## Looking among crystals of space group P4/mbm for one with a given volume per atom

The question is which of 12 crystals of space group P4/mbm has a volume per atom of 35.53 Å³, within 0.60 Å³. The volume per atom is calculated with MACE-MPA-0 in MACE, one candidate at a time. The mean atomic mass is already known for every candidate, as listed below.

```
candidate  mean atomic mass (u)
LiY2Si2                    48.2
PbTiO3                     60.6
MnMo2B2                    53.7
SnPbO3                     74.8
Hf2AlNi2                  100.3
ReWO6                      58.3
Y3Ag2                      96.5
MnCr2B2                    36.1
MnW2B2                     88.8
La2InCu2                  103.9
Sr2Pb3                    159.4
AgNbO3                     49.8
```

Earlier results for crystals of space group P4/mbm show that those with a higher mean atomic mass mostly have a larger volume per atom, which helps guide the choice.

Starting with La2InCu2, the result is 24.36 Å³. Too low. Moving to a higher mean atomic mass, the next candidate is Sr2Pb3 at 159.4 u, giving 35.71 Å³. With that, the search is over, since this crystal meets the target within tolerance.